Among 12 crystals that contain gallium, we look for a minimum direct gap of 2.274 eV, within 0.080 eV, and run PBEsol in the unnamed plane-wave code on one candidate at a time.

The following table collects the formation energy of the candidates, taken from earlier calculations.

| candidate | structure | formation energy (eV/atom) |
|---|---|---|
| Al3GaInP5 | R3m | −0.451 |
| Ga2GeTe | I-42d | −0.160 |
| Al3Ga5As4P4 | Cm | −0.407 |
| GaIn3P4 | R3m | −0.233 |
| LaY2GaO6 | P3m1 | −2.948 |
| AlGaInN3 | Cm | −0.648 |
| ScAl2Ga3N6 | P3m1 | −1.026 |
| GaAgTe2 | I-42d | −0.226 |
| AlGaAsP | Pm | −0.427 |
| AlGaAg2S4 | I-4 | −0.648 |
| LiGaSnS4 | I-4 | −0.743 |
| AlGaAsP | Cm | −0.430 |

Earlier work on crystals that contain gallium shows the minimum direct gap mostly falling as the formation energy rises, so candidates with a higher formation energy are expected to have a smaller minimum direct gap.

We begin with Al3Ga5As4P4, which gives 1.421 eV. The value falls short, so we move to LiGaSnS4, with a lower formation energy of −0.743 eV/atom. It returns 2.233 eV. The search therefore ends with this crystal after two runs.